Search over 13 crystals of space group Cm. Target density: 5.35 g/cm³ within 0.10 g/cm³. Each candidate is a separate rev-vdW-DF2 calculation in VASP.

Already available for all candidates: the mean atomic mass.

```
candidate	mean atomic mass (u)
Ge2Pb2Se7S	95.38
MgZn2SnO4	42.22
WMo3Te6Se2	116.27
Sn8Se3S5	84.18
ZrHfBr5Cl	88.09
NbWSe4	98.77
Cd3HgTe4	131.03
TiMoSnS6	50.54
Au3AsSeS2	115.56
Sn3Se4S2	81.79
Ga3InTe2SeS	86.28
Ge4TeSe2S	76.02
GaIn3Te2SeS	97.55
```

Earlier results for crystals of space group Cm show a trend. Those with a higher mean atomic mass mostly have a higher density. This guides the choice of the next candidate.

Starting candidate: Ge4TeSe2S, with 5.23 g/cm³.

The result is below the target. Sn3Se4S2 has a higher mean atomic mass (81.79 u) and is tried next. It gives 5.40 g/cm³.

This is the crystal that was looked for. The search ends here.